**Searching crystals that contain gallium for a target band gap**

The question here is which of 13 crystals that contain gallium has a band gap of 0.918 eV, within 0.100 eV. We calculate the band gap for one candidate at a time, using HSE06@PBE in GPAW. Before these calculations, the structures were relaxed with a different method, PBE. Below are the candidates together with their known mean atomic mass.

```
candidate	structure	mean atomic mass (u)
GaInAsP	Pc	72.61
Ga2SiGeO7	Cm	32.01
Be2GaN2Cl	P-6m2	25.20
Ga2Ge2O7	C2/c	36.06
Ga5In3N8	P3m1	50.32
Al5GaN6	R3	24.06
AlGa2N3	Cmc2_1	34.74
AlGa6InP8	Pm	50.50
AlGa6N7	C2/m	38.81
AlGaIn8As4P6	P1	75.04
Al4Ga2InAs6P	Cm	60.19
Y2GaBN4	Cm	39.30
Al2Ga3SbAs3P	Cm	64.06
```

In crystals that contain gallium, as earlier results show, the band gap mostly decreases as the mean atomic mass becomes higher. This served as our guide in the search. We start with Ga2SiGeO7, which gives 4.233 eV. The result is above the target. We therefore pick GaInAsP, whose mean atomic mass is higher at 72.61 u, and obtain 0.926 eV. This is within the tolerance of the target value, so this crystal is the one we wanted and no further candidates need to be checked.